## Locating the strain along [001] under uniaxial stress at which CaO (rock salt) attains a given volume per atom

For CaO (rock salt), the question is which strain along [001] under uniaxial stress brings the volume per atom to 13.791 Å³, within 0.020 Å³. This is answered by calculations with PBEsol in Quantum ESPRESSO 7.5. Runs are limited to -1.5, 0, +1.5 and +3 %, and no intermediate settings are available.

At 0 %, the starting point, the result is 13.552 Å³.

Physically, stretching a crystal usually gives it more volume. As the value so far is too low, the next run was made with +1.5 %, which yields 13.673 Å³.

A straight line through the last two runs reaches the target at about +3.0 %. The nearest available setting is +3 %, which gives 13.798 Å³.

This agrees with the target of 13.791 Å³ within the tolerance, and the search ends after three runs.